Which of 13 crystals that contain cadmium has a band gap of 4.288 eV, within 0.200 eV? The band gap is calculated with r2SCAN in VASP 6.6.1, one candidate at a time. Geometries come from an earlier relaxation with PBEsol. Listed below: the known mean atomic mass of all candidates.

```
candidate            mean atomic mass (u)
ZnCdSeS (Pmm2)                         72
CaCdF4 (Cmmm)                          38
CaCdC2O6 (R-3)                         27
MgCd4O5 (I-4m2)                        55
MgCdTeSe (P4/mmm)                      86
CdHg3Te3Se (P4/mmm)                   147
MgCdSeS (Pmm2)                         62
RbCdH2I3O (Cc)                         75
CdAg2 (I4/mmm)                        109
Ga2Cd4O7 (P6_3/mmc)                    54
MgZnCd2Se4 (P3m1)                      79
Sc2AlGaCd2O8 (Pm)                      39
Cd2TeS (R3m)                           96
```

For crystals that contain cadmium, a higher mean atomic mass has mostly gone with a smaller band gap in earlier results. The choice is guided by that.

With MgCdTeSe as the starting point, the result is 0.000 eV. Too low. Turning to a lower mean atomic mass, the next candidate is CaCdC2O6 (27 u), which gives 4.263 eV. With a result matching 4.288 eV, this crystal is the one looked for. It took two runs.